We sought to identify which of 12 crystals of three elements has an effective hole mass of 1.738 mₑ, to within 0.080 mₑ, by calculating the effective hole mass of one candidate at a time with rVV10 in VASP. Earlier calculations provide the band gap of each candidate. These are collected in the following table.

```
candidate        band gap (eV)
SiBiTe3 (R-3)            0.435
YSiTe3 (P-31m)           0.652
C8NCl4 (P-1)             1.085
Th2Se3S3 (Pm)            1.354
WMoO6 (Pmn2_1)           1.291
AlIn3P4 (Cm)             0.739
Cr3WO12 (Pm)             1.085
Sc2TeSe2 (R-3m)          0.968
TeH3C4 (P2_1/c)          1.724
CrMo3O12 (Pm)            1.028
TaNbN2 (Imm2)            0.442
InBiSe3 (R3m)            0.577
```

The selection relied on a trend seen in earlier results for crystals of three elements, in which a larger band gap usually accompanies a larger effective hole mass. The initial candidate was YSiTe3, whose effective hole mass came out at 0.456 mₑ. The result lies below the target. The next candidate, C8NCl4, has a larger band gap (1.085 eV) and gave 4.313 mₑ. Fitting a straight line to the last two results suggests a band gap of roughly 0.796 eV. AlIn3P4, at 0.739 eV, is the closest of the candidates left and gave 0.155 mₑ. Linear estimation from the two most recent results points to a band gap of about 0.871 eV. Among the remaining crystals, Sc2TeSe2, with 0.968 eV, is closest and gave 0.264 mₑ. To raise the value, a candidate with a larger band gap was selected. CrMo3O12, with 1.028 eV, gave 1.781 mₑ. The search therefore converged on CrMo3O12, which gave 1.781 mₑ, after five runs.